## Pressure as a means of setting the transverse speed of sound of Ir (fcc)

The aim is to find the pressure that brings the transverse speed of sound of Ir (fcc) to 3.481 km/s with a tolerance of 0.006 km/s. Calculations are carried out at the PET-OMAD-S level in UPET. The search is restricted to the discrete settings 0, 4, 8 and 12 GPa.

A first run is performed at 4 GPa and gives 3.429 km/s.

As the result lies below the target and the direction of change is not yet known, a second calculation is carried out at 0 GPa. It gives 3.382 km/s.

The last two runs, joined by a straight line, indicate a setting of about 8.4 GPa. The nearest available choice is 8 GPa, returning 3.464 km/s.

Although the last step approached the target, it fell short, so a run further on, at 12 GPa, is made. This yields 3.494 km/s.

The target of 3.481 km/s lies between the results for the adjacent settings 8 GPa and 12 GPa, yet neither falls within the tolerance. The closer of the two is 12 GPa, at 3.494 km/s, and linear interpolation places the target at approximately 10.3 GPa.